## Finding the share of F replaced by Cl that gives NaF (rock salt) a chosen Poisson's ratio

For NaF (rock salt), we search for the share of F replaced by Cl that brings the Poisson's ratio to 0.240, accepting any result within 0.001. All runs use PBE in GPAW 26.7.0. Runs are available at 0, 25, 50, 75 and 100 % and at no other settings.

The search opens with a run at 100 %, which gives 0.251. With the first run at a limit of the range and its value too high, the remaining choices all lie on one side. The run at 75 % yields 0.248. From the last two results, a linear estimate places the target at roughly 8 %. The run at 0 %, the nearest available setting, yields 0.235. The linear estimate from the last two runs is about 29 %. The nearest setting we can use is 25 %, and it gives 0.240. This is within the tolerance, so the search is complete.